Finding the thickness of a film with (10-10) faces that gives AlP (wurtzite) the wanted minimum direct gap

Using LDA in CP2K, I searched for the thickness of a film with (10-10) faces at which the minimum direct gap of AlP (wurtzite) equals 2.15 eV, within a tolerance of 0.01 eV. As it stands, we can compute results at 6.7, 10, 13.4 and 16.7 Å and at no other settings.

A first run at 13.4 Å gave a value of 1.88 eV.

Since the value was too low and the direction was not yet known, I made a second run at 6.7 Å, obtaining 2.15 eV.

With this result the target is met within the tolerance, after two runs.